Finding the biaxial strain in the (0001) plane that gives ZrSe2 (CdI2 type) the wanted density

We look for the biaxial strain in the (0001) plane that brings the density of ZrSe2 (CdI2 type) to 5.56 g/cm³, with a tolerance of 0.01 g/cm³. The calculations use r2SCAN+D3(BJ) as implemented in GPAW. Runs are only possible at the following settings: -2.25, -1.5, -0.75 and 0 %.

The first run, at 0 %, gives 5.43 g/cm³. It is well established that stretching a crystal usually lowers its density. With the current value too low, the sensible next choice is -1.5 %, and it yields 5.56 g/cm³. The result falls within the tolerance, which completes the search in two runs.